Among 14 crystals of space group I4/mmm, the aim is to find one with a density of 10.17 g/cm³, within 0.40 g/cm³. The density is calculated with r2SCAN in VASP, one candidate at a time. The mean atomic mass is already known for every candidate. The table below lists it.

```
candidate  mean atomic mass (u)
ZrP3                         46
Na                           23
Ga                           70
Hf                          178
Pt2SiAs2                    114
Ba                          137
Rb                           85
TiAl3                        32
Ag                          108
Co                           59
MoSi2                        51
ScAl3                        31
NaH                          12
Li                            7
```

The choice among candidates rests on a trend seen earlier for crystals of space group I4/mmm. There, a higher density mostly accompanies a higher mean atomic mass.

The search starts with Li, which gives 0.61 g/cm³.

Since the result is too low, a candidate with a higher mean atomic mass is chosen. Pt2SiAs2 has a mean atomic mass of 114 u and gives 10.01 g/cm³.

This crystal meets the target of 10.17 g/cm³ within the tolerance. Two runs were needed in total.